Using PET-OMat-S in UPET, we searched for the biaxial strain in the (0001) plane giving a density of 6.08 g/cm³ for MnSe (NiAs type), to within 0.02 g/cm³. Only the settings -2, -1, 0, +1 and +2 % were accessible to the calculations.

At -1 %, the first result was 5.93 g/cm³. So far the value had been too low. As stretching a crystal usually lowers its density, the search continued at -2 %, where the result was 6.07 g/cm³. This met the target of 6.08 g/cm³ within the tolerance after two runs in total.